At which strain along [111] under uniaxial stress does the density of Si3N4 (I-43d) reach 3.56 g/cm³, within 0.01 g/cm³? This is answered by calculations with LDA in SIESTA. Within this protocol, a run can be made at each of -2, -1, 0, +1 and +2 %, and at no setting outside this list.

Run 1 is made at 0 %. It gives 3.52 g/cm³. So far the result is too low. It is known that stretching a crystal usually lowers its density. The search therefore continues with -1 %, and the calculation returns 3.54 g/cm³.

From the last two results a linear estimate of -2.0 % follows. The nearest available setting to this is -2 %, which gives 3.56 g/cm³. This value satisfies the tolerance, so the protocol stops at this point.

Each run mentioned above appears once in the table below, in the order of execution.

```
strain (%)  density (g/cm³)
0                      3.52
-1                     3.54
-2                     3.56
```